This search concerned the biaxial strain in the (001) plane needed for W4SeS7 (Pm) to reach a minimum direct gap of 1.861 eV, within 0.010 eV. The minimum direct gap was calculated with GFN1-xTB, using tblite. Runs could be performed only at -2.4, -1.6, -0.8 and 0 %.

The first value obtained, at 0 %, was 1.903 eV. At the outermost setting the value was too high. This left the settings on one side only, and of these -1.6 % was taken next. It gave 1.788 eV. Drawing a straight line through the last two results placed the target near -0.58 %. The closest setting available was -0.8 %, and it gave 1.865 eV. The result lay within the tolerance of the target, so the search for 1.861 eV was complete after three runs.